Of 14 crystals of space group P4mm that contain oxygen, we looked for one with a minimum direct gap of 2.78 eV to within 0.06 eV, calculating the minimum direct gap with PBEsol in the unnamed code for one candidate at a time. The mean nearest-neighbour distance of each candidate was known from earlier calculations:

<table>
<tr><th>candidate</th><th>mean nearest-neighbour distance (Å)</th></tr>
<tr><td>KNbO3</td><td>2.09</td></tr>
<tr><td>Mg2ZnCdO4</td><td>2.10</td></tr>
<tr><td>CaSnO2</td><td>2.19</td></tr>
<tr><td>NaNbO3</td><td>2.04</td></tr>
<tr><td>KLaScTaO6</td><td>2.13</td></tr>
<tr><td>KLaTaBiO6</td><td>2.16</td></tr>
<tr><td>PbZrO3</td><td>2.13</td></tr>
<tr><td>MgTiO3</td><td>1.87</td></tr>
<tr><td>Th2AsIO2</td><td>2.62</td></tr>
<tr><td>KLaTaInO6</td><td>2.14</td></tr>
<tr><td>ZrGeO3</td><td>2.05</td></tr>
<tr><td>BaSnO2</td><td>2.32</td></tr>
<tr><td>SrSnO2</td><td>2.26</td></tr>
<tr><td>Mg2ZnGeO4</td><td>2.08</td></tr>
</table>

The choice was guided by earlier results for crystals of space group P4mm that contain oxygen: a larger mean nearest-neighbour distance mostly went with a smaller minimum direct gap.

1. For the first candidate, KNbO3, the minimum direct gap came out as 2.43 eV.
2. To bring the value up, we picked NaNbO3, with a smaller mean nearest-neighbour distance of 2.04 Å, and obtained 2.58 eV.
3. This was too low, so the next candidate had a smaller mean nearest-neighbour distance: MgTiO3, at 1.87 Å. It gave 3.19 eV.

The search closed after three runs without a result. Judged by the values obtained and the rule guiding the search, the mean nearest-neighbour distance sought lay between 1.87 Å and 2.04 Å. None of the candidates not yet computed fell within those limits. The closest value was 2.58 eV, for NaNbO3.